**Finding the pressure that gives MnO2 (P4_2nm) the wanted band gap**

We want to find the pressure at which MnO2 (P4_2nm) has a band gap of 1.177 eV, within 0.007 eV. The runs are done with r2SCAN in VASP. Keep in mind that calculations are available only at 0, 4, 8 and 12 GPa, so the answer has to be one of these settings.

We start at 4 GPa and obtain 1.098 eV. Since the result lies below the target and a single run shows no trend, we add a run at 12 GPa. It gives 1.181 eV. That is within the tolerance, which ends the search after two runs. Interpolated between the runs we made, the setting for exactly 1.177 eV is about 11.61 GPa.